Worked exercise: using HSE06@PBE in GPAW, determine the strain along [010] under uniaxial stress for which the minimum direct gap of MgSiO3 (C2/m) equals 6.57 eV to within 0.02 eV. All geometries were taken from earlier relaxations with PBE. The calculations can be carried out only at the following settings: 0, +0.75, +1.5 and +2.25 %.

We begin at +0.75 % and obtain 6.51 eV. This is too low, and a single run cannot tell us which way to go, so a second run is made at 0 %. It gives 6.61 eV. The neighbouring settings 0 % and +0.75 % give results on either side of the target of 6.57 eV, and neither is within the tolerance. Of the two, 0 % comes closer, with 6.61 eV. If the result varied linearly between them, the target would be reached at about +0.30 %.